## Screening crystals that contain indium for a target formation energy

The search looked for a formation energy of −0.9709 eV/atom, within 0.1000 eV/atom, among 14 crystals that contain indium. Each candidate was calculated in turn in SIESTA 5.4.2 at the LDA level. For all candidates, the mean atomic mass was known beforehand:

| candidate | structure | mean atomic mass (u) |
|---|---|---|
| Sc2GaInO6 | R3 | 37.04 |
| InAgAu | R3m | 139.89 |
| AlIn6As3P4 | R3m | 76.04 |
| InBN2 | R3 | 38.41 |
| YIn5N6 | P-3m1 | 62.25 |
| ScInO3 | R3c | 41.55 |
| ZnInPTe | R3m | 84.69 |
| Al2Ga2InSb5 | Cm | 91.70 |
| LiInAuSn | F-43m | 109.36 |
| GaIn2As2P | Imm2 | 80.03 |
| Y2AlInN4 | P3m1 | 46.96 |
| InBiTe3 | R3m | 141.32 |
| GaInO3 | R-3 | 46.51 |
| YSc3In2P6 | C2/m | 53.27 |

Among crystals that contain indium, a higher mean atomic mass had mostly gone with a higher formation energy in earlier results. The choice was guided by this.

The first candidate was YIn5N6, whose formation energy came out as −0.5507 eV/atom. The value lay above the target, so GaInO3, with a lower mean atomic mass (46.51 u), followed. It gave −2.1301 eV/atom. From the last two results, a straight line gave a mean atomic mass of about 58.06 u for the target. YSc3In2P6, at 53.27 u, was the nearest remaining crystal and gave −0.9787 eV/atom. The search ended here, since this was the crystal that had been sought.